The question here is at which biaxial strain in the (010) plane the mean nearest-neighbour distance of InBr (Cmcm) reaches 2.9901 Å, within 0.0040 Å. I answered it with PBEsol calculations in VASP. Results can be computed for -4.5, -3, -1.5 and 0 %, but not for any other setting.

At -3 %, the first run gives 3.0317 Å. So far the value is too high. A single run cannot show the direction. The next run is at -1.5 %. It gives 3.0084 Å.

The last two runs define a straight line. This line reaches the target at roughly -0.3 %. The run at the nearest setting, 0 %, gives 2.9880 Å. The target of 2.9901 Å is met within the tolerance. The search took three runs.